For HfPtGe (half-Heusler), we search for the biaxial strain in the (110) plane at which the phonon-limited electron mobility at 300 K equals 61.3 cm²/(V s) within 0.9 cm²/(V s). All runs use PBEsol in Quantum ESPRESSO 7.5. The mobility also draws on other calculations: HSE06 bands from VASP, and GGA electron–phonon couplings from Quantum ESPRESSO. Only -1, 0, +1 and +2 % are available as settings for the runs.

We start at 0 % and obtain 66.8 cm²/(V s). Since the value is too high and the direction unknown, we add a run at -1 %. It returns 68.3 cm²/(V s).

We reverse direction and run at +2 %, which gives 59.5 cm²/(V s). The last two runs, joined by a straight line, reach the target near +1.4 %. The run at +1 %, the nearest setting, returns 63.8 cm²/(V s). Between the neighbouring settings +1 % and +2 % the result passes the target 61.3 cm²/(V s), but neither run lands within the tolerance. Of the two, +2 % gives the closer value, 59.5 cm²/(V s). Interpolating linearly, we place the target at roughly +1.6 %.